Screening crystals that contain germanium by elastic constant C44

Suppose we need an elastic constant C44 of 16.0 GPa, within 4.0 GPa, and have 11 crystals that contain germanium to choose from. Using SevenNet-l3i5 in SevenNet 0.13.0, we calculate the elastic constant C44 of one candidate after another.

Earlier calculations give the formation energy of each candidate:

| candidate | structure | formation energy (eV/atom) |
|---|---|---|
| Mo2GeC | P-6m2 | -0.0974 |
| CaTi2GeO6 | Fm-3m | -2.5157 |
| Co3IrSi3Ge | R3 | -0.5194 |
| GePb2C | P-4m2 | 0.9610 |
| SiGe5N8 | R-3m | -0.1439 |
| HfZn2GeO6 | R3 | -2.0654 |
| Si7GeC8 | R3m | -0.1777 |
| Zr3Hf3AlGe | R-3 | -0.3261 |
| Ni2RuGe | Heusler | 0.0503 |
| GeSnTeSe | R3m | -0.2677 |
| Si11Ge3 | R3m | 0.0118 |

We can use a trend from earlier results: in crystals that contain germanium, a higher formation energy usually comes with a lower elastic constant C44. The first candidate is Si11Ge3, with an elastic constant C44 of 39.5 GPa. That is too high, so the next crystal should have a higher formation energy: GePb2C, with 0.9610 eV/atom. It gives 14.8 GPa. This crystal meets the target within the tolerance, and the search ends after two runs.